We search 13 crystals that contain cadmium for one with a formation energy of -1.4243 eV/atom to within 0.0500 eV/atom. Candidates are calculated one after another using AM05 in SIESTA.

The table below lists the mean nearest-neighbour distance of the candidates, as obtained in earlier calculations.

```
candidate,structure,mean nearest-neighbour distance (Å)
ZnCdTe2,P6_3mc,2.70
Cd2NF,R-3m,2.38
BaCd2S3,Cmmm,2.64
Cd3AsP,Cmme,2.68
CdCu2SnTe4,I-42m,2.65
La6InCdC2,P4/mmm,2.81
ZnCdPbSe3,P3m1,2.61
ZnCdSn2O6,R3,2.08
ZnCd4TeS4,I-4m2,2.54
CdHgS2,F-43m,2.53
Cd2SeS,R3m,2.57
Cd2SnTeS2,Imm2,2.78
Zn3CdO4,P3m1,1.98
```

Earlier results for crystals that contain cadmium show a tendency for the formation energy to be higher when the mean nearest-neighbour distance is larger. This is used to guide the selection. Starting with CdHgS2, we obtain a formation energy of -0.5315 eV/atom. The value exceeds the target, so we turn to a smaller mean nearest-neighbour distance and calculate ZnCdSn2O6 (2.08 Å), which yields -1.4285 eV/atom. No further crystals need to be examined, since this one meets the target within the tolerance.